**Targeting a prescribed bulk modulus of WO3 (P6/mmm) via the share of W replaced by Mo**

We determine the share of W replaced by Mo at which the bulk modulus of WO3 (P6/mmm) reaches 194.72 GPa within 0.90 GPa, using r2SCAN calculations in the unnamed plane-wave code. Calculations are available only at the following settings: 0, 33.3, 66.7 and 100 %.

An initial run at 100 % gives 176.66 GPa.
With the first result, obtained at the end of the range, lying below the target, the remaining candidates all lie on one side. 66.7 % follows and yields 182.19 GPa.
The last step moved toward the target but not far enough. The next run, at 0 %, gives 194.21 GPa.
As this is within tolerance of the target value, no further runs are needed.

The table below lists every run in the sequence in which it was carried out.

| share replaced (%) | bulk modulus (GPa) |
|---|---|
| 100 | 176.66 |
| 66.7 | 182.19 |
| 0 | 194.21 |